For ZrHfSe4 (P-3m1), which biaxial strain in the (0001) plane gives a maximum zone-centre phonon frequency without LO shift of 252 cm⁻¹ within 1 cm⁻¹? Calculations with PBE+D3(BJ) in GPAW decide. Only the settings -1, 0, +1 and +2 % are available for calculation.

Run 1 (0 %): 258 cm⁻¹.

The result exceeds the target. To find the direction, a second run is made at -1 %, giving 264 cm⁻¹.

Estimate (straight line, last two runs): +1.0 %. Available setting closest to it: +1 %, with 252 cm⁻¹.

The target is 252 cm⁻¹, and this result is within the tolerance. Total: three runs.

The following table gives every run above, in chronological order.

| strain (%) | max. phonon at Γ, no LO shift (cm⁻¹) |
|---|---|
| 0 | 258 |
| -1 | 264 |
| 1 | 252 |